The question here is which of 15 crystals that contain zinc has a formation energy of −0.5887 eV/atom, within 0.0600 eV/atom. We calculate the formation energy one candidate at a time with PBEsol in Quantum ESPRESSO 7.5. Here is the volume per atom for each candidate, known from earlier calculations:

| candidate | structure | volume per atom (Å³) |
|---|---|---|
| LaTaZn2N4 | I-4m2 | 12.902 |
| MgZnO2 | F-43m | 11.820 |
| MgZn5Te6 | Pmm2 | 28.757 |
| Zn5PbS6 | P3m1 | 21.044 |
| SrCa3Zn2N4 | Amm2 | 16.414 |
| MgZn2Te3 | I-4m2 | 29.665 |
| ZnCdSeS | Pmm2 | 23.413 |
| ZnCdTe2 | P4/mmm | 25.028 |
| ZnSiN2 | Pna2_1 | 10.258 |
| Zn3SeS2 | I-4m2 | 20.191 |
| Na6ZnS4 | P6_3mc | 21.244 |
| MgZnGe2O6 | R3 | 9.876 |
| Zn2GeSnO6 | R3 | 10.427 |
| HfZnO3 | R-3c | 11.725 |
| Zn2PF | P-6m2 | 16.437 |

Earlier results give a useful rule for crystals that contain zinc: where the volume per atom is larger, the formation energy is mostly higher as well. We let this guide the choice.

1. We begin with Zn3SeS2. The calculation gives −0.7628 eV/atom.
2. As the result falls short of the target, Zn5PbS6, with a larger volume per atom of 21.044 Å³, is calculated next and gives −0.7039 eV/atom.
3. With the value below the target, Na6ZnS4 is tried next for its larger volume per atom of 21.244 Å³. The result is −1.0572 eV/atom.
4. Na6ZnS4 doesn't follow the rule of thumb, since its result lies further from the target. So there is more to it than the volume per atom. As the result falls short of the target, ZnCdTe2, with a larger volume per atom of 25.028 Å³, is calculated next and gives −0.1721 eV/atom.
5. If we draw a straight line through the last two points, the target sits near a volume per atom of 23.247 Å³. The nearest remaining candidate is ZnCdSeS, at 23.413 Å³, which gives −0.6462 eV/atom.

That settles it: this is the crystal we were looking for, found after five runs.